The task: find one of 11 crystals of space group C2 whose band gap is 1.077 eV, within 0.200 eV. We calculate candidates one by one with LDA in GPAW. Before these calculations we relax all structures with PBEsol.

Each candidate comes with a known mean atomic mass, listed below.

```
candidate,mean atomic mass (u)
AuSbP2O7,45
CuPt,129
MgHgSnSe2S2,81
ZrTiSi2Ge2,57
Al3GaTe2Se2,70
Si2SnO6,30
ZnCdCu4Ge2Te8,100
GeC3O8,20
ZrHfO4,56
MgGePb2N4,71
ZrTiO4,34
```

Earlier results for crystals of space group C2 show that those with a higher mean atomic mass mostly have a smaller band gap. We use this to guide the choice. The search begins with ZrTiO4, at a band gap of 3.514 eV. The result lies above the target. The next candidate needs a higher mean atomic mass. We take MgHgSnSe2S2 (81 u) and get 1.117 eV. MgHgSnSe2S2 meets the target with 1.117 eV. The search takes two runs.